Using r2SCAN in GPAW, the density was calculated for one candidate at a time, to find which of 13 crystals that contain niobium reaches 8.2 g/cm³, within 0.2 g/cm³.

For each candidate the mean atomic mass is already known. It is listed here.

```
candidate	structure	mean atomic mass (u)
LiNbSe3	C2/c	67
ZrTa3Nb4N8	P3m1	70
NbCu3Se2S2	Cmm2	63
TiNb	P-3m1	70
TaNb2P3	Fdd2	77
TiNb	P-6m2	70
Nb2PtRu	P4/mmm	120
YNbPb2O6	P4/mmm	69
Ti3NbAl12	Im-3m	35
Ta2Nb4O15	Cm	46
Ba2ScNbO6	Fm-3m	51
Nb2CN	P-3m1	53
TiNb2Ru3	P4/mmm	89
```

Earlier data on crystals that contain niobium point the way here. Those with a higher mean atomic mass mostly show a higher density. The first candidate is NbCu3Se2S2, whose density comes out at 4.8 g/cm³. Below the target, so the search turns to a higher mean atomic mass. For TaNb2P3, with a mean atomic mass of 77 u, the result is 8.0 g/cm³. This crystal is the one we were looking for, so the search stops here.